Among 11 crystals that contain bismuth, the search looks for one with a volume per atom of 13.52 Å³, within 0.80 Å³. Each candidate is calculated separately with r2SCAN in VASP.

For all candidates, the mean atomic mass is known beforehand:

```
candidate	structure	mean atomic mass (u)
La4BiSbO4	P4/nmm	95.0
CuBi2O6	P4_2/mnm	64.2
Mg2Bi	antifluorite	85.9
Na2NbBiO6	Fm-3m	44.4
NaRu2BiO6	P4/mmm	53.0
Zn3BiAs2P	P-6m2	83.7
Sr3Ca5In2Bi2	Fmm2	92.6
V2Fe2BiAs	P-4m2	82.9
Li3BiO4	I-42m	36.7
HoBi	rock salt	187.0
PdBi	CsCl type	157.7
```

Earlier results for crystals that contain bismuth show that those with a higher mean atomic mass mostly have a larger volume per atom. The search uses this to choose the next candidate.

First calculated is Li3BiO4. Its volume per atom comes out as 11.86 Å³. The result lies below the target. Next is Na2NbBiO6, whose mean atomic mass of 44.4 u is higher, and the calculation gives 13.08 Å³. The result is close enough to the target, and the search stops at this crystal.